# Screening crystals of three elements by band gap

I look for a band gap of 5.4 eV, within 0.2 eV, among 13 crystals of three elements. Each candidate is calculated separately with RS-DDH in VASP. Structural relaxation was done separately, with r2SCAN. I already have the mean atomic mass for each candidate. It is listed here:

\begin{tabular}{lr}
\hline
candidate & mean atomic mass (u) \\
\hline
YTaO4 (Cmc2\_1) & 56 \\
Cd3TeS2 (I-4m2) & 88 \\
LaTaO4 (Cmc2\_1) & 64 \\
AgPN2 (I-42d) & 42 \\
TaIrSi (half-Heusler) & 134 \\
LuTaO4 (Cmc2\_1) & 70 \\
Be2SeS (I-42d) & 32 \\
Ba2Ag2O3 (C2/m) & 77 \\
Ba3PdO4 (I4/mmm) & 73 \\
TiGeO4 (F-43m) & 31 \\
NbRhPb (half-Heusler) & 134 \\
ScTaO4 (Cmc2\_1) & 48 \\
PbZrO3 (cubic perovskite) & 69 \\
\hline
\end{tabular}

Among crystals of three elements, a higher mean atomic mass has mostly gone with a smaller band gap in earlier results. This guides my choice. I start with Ba3PdO4. Its band gap comes out at 3.9 eV. Too low a result was obtained, and the next candidate, YTaO4, was picked for its lower mean atomic mass of 56 u. Its result is 5.7 eV. Linear estimate: the target lies near a mean atomic mass of 59 u. The closest remaining candidate is LaTaO4 (64 u), which gives 5.4 eV. This crystal fits, which ends the search.